**Reaching a target density of states near the Fermi level in WMo (Cmmm) by varying the thickness of a film with (100) faces**

To find the thickness of a film with (100) faces at which WMo (Cmmm) has a density of states near the Fermi level of 1.28 states/eV per atom, within 0.01 states/eV per atom, a series of PBEsol calculations was run in GPAW 26.7.0. Runs can be performed at 4.7, 6.3, 7.9 and 9.4 Å, and at no settings in between.

The search begins at 9.4 Å, with a result of 0.98 states/eV per atom.

The opening run sat at one end of the available settings, and the value it produced was too low. The remaining candidates all lie on one side, so 6.3 Å comes next. Its result is 1.31 states/eV per atom.

As the target lies between the results for 6.3 Å and 9.4 Å, we choose 7.9 Å, in between, and obtain 1.28 states/eV per atom.

The value is close enough to the target, and the search ends after three runs.